### Uniaxial stress of Mn3TeO6 (R-3) as a function of strain along [11-20] under uniaxial stress

Using VASP with PBEsol, runs for Mn3TeO6 (R-3) at different values of strain along [11-20] under uniaxial stress are made until the uniaxial stress comes within 0.10 GPa of -1.20 GPa. Of all possible settings, only -1, -0.5, +0.5 and +1 % can be used in a run.

A first run is made at +0.5 % and gives 0.58 GPa. Result too high at this point. It is known that more stretching needs more tensile stress. Following that, -0.5 % was tried and gave -0.62 GPa. The target should fall at about -0.98 %, going by a straight line through the last two runs. -1 % is the nearest available choice and gives -1.19 GPa. That is within tolerance, so the search stops here.